This entry determines the biaxial strain in the (001) plane at which the band gap of GaInS3 (C2/m) reaches 1.227 eV, within 0.008 eV, using r2SCAN calculations in VASP. The data cover the settings -0.5, 0, +0.5 and +1 % and no others.

At -0.5 %, the starting point, the result is 1.326 eV. Too high a value at the very first setting, which lies at one end of the range, leaves settings on one side only. Of these, 0 % is tried next and gives 1.274 eV. Drawing a straight line through the two latest results puts the target near +0.45 %. At +0.5 %, the nearest setting, the result is 1.222 eV. Here the result is close enough to 1.227 eV to fall within the tolerance, which ends the search.

In the table that follows, each run is given in the order it was carried out.

```
strain (%)	band gap (eV)
-0.5	1.326
0	1.274
0.5	1.222
```